My goal was to find, among 9 crystals of space group R3c, one whose effective hole mass comes to 1.59 mₑ within 0.08 mₑ. I ran mBJ calculations in VASP for one candidate at a time. I should mention that the geometries were relaxed beforehand with PBEsol. I already had the band gap of every candidate from previous calculations, listed below.

```
candidate	band gap (eV)
AlInO3	4.276
MgTiO3	4.319
AlGaO3	5.883
Ag3BiO3	2.130
ScAlO3	5.937
Ag3SbO3	2.629
AlInS3	2.760
Ag3AsSe3	0.965
ScGaO3	5.947
```

Earlier results for crystals of space group R3c show that those with a larger band gap mostly have a larger effective hole mass, so I used that to guide my choice.

First up was MgTiO3, at 2.70 mₑ.

The result exceeded the target, and a candidate with a smaller band gap was chosen, Ag3SbO3 at 2.629 eV. This gave 1.54 mₑ.

So this is the crystal I was looking for, and I stopped after two runs.